The task is to find a crystal among 12 crystals of three elements whose maximum zone-centre phonon frequency without LO shift is 331.02 cm⁻¹. A deviation of 10.00 cm⁻¹ is allowed. We calculate one candidate after another with optB88-vdW in CP2K 2026.2. We start from known values. The table shows the volume per atom of each candidate, taken from earlier calculations.

| candidate | volume per atom (Å³) |
|---|---|
| SnSeS (P3m1) | 25.5 |
| Al6CuIr (P-6m2) | 15.7 |
| AlWS4 (Cmmm) | 19.3 |
| ZrHfO4 (P-4m2) | 11.2 |
| In2PN (P3m1) | 21.3 |
| ZnGeN2 (R3m) | 12.1 |
| Hf2SnS6 (C2/m) | 22.9 |
| BiSbTe3 (P2/m) | 35.6 |
| WSnS4 (P-6m2) | 20.6 |
| RbNbO3 (Amm2) | 13.9 |
| TiTaN2 (P-3m1) | 10.4 |
| WMoSe4 (P-6m2) | 21.5 |

For crystals of three elements, earlier results link two properties. A larger volume per atom mostly comes with a lower maximum zone-centre phonon frequency without LO shift. We pick candidates with this in mind.

1. First comes RbNbO3. The calculated maximum zone-centre phonon frequency without LO shift is 624.58 cm⁻¹.
2. Too high. We move to a larger volume per atom and choose SnSeS (25.5 Å³). The result is 287.29 cm⁻¹.
3. A linear estimate from the last two results points to a volume per atom near 24.0 Å³. The closest remaining candidate is Hf2SnS6 (22.9 Å³). The result is 324.80 cm⁻¹.

The tolerance is met. We have found the crystal we were looking for.